For Ge2SiN4 (Imma), the biaxial strain in the (001) plane was sought at which the band gap equalled 2.28 eV to within 0.01 eV. The band gap was calculated with PBE using GPAW. The calculations were restricted to -3, -2, -1 and 0 %, and no other settings were available.

The initial setting was 0 %, for which 2.32 eV was obtained. Because the opening run sat at an extreme of the range and its result exceeded the target, the search continued from the one side left open. Setting -2 % was tried next and yielded 2.24 eV. From a linear estimate based on the last two runs, the target was expected at about -1.0 %. The next run, at -1 %, gave 2.28 eV. The value was within the tolerance, so the search concluded after three runs.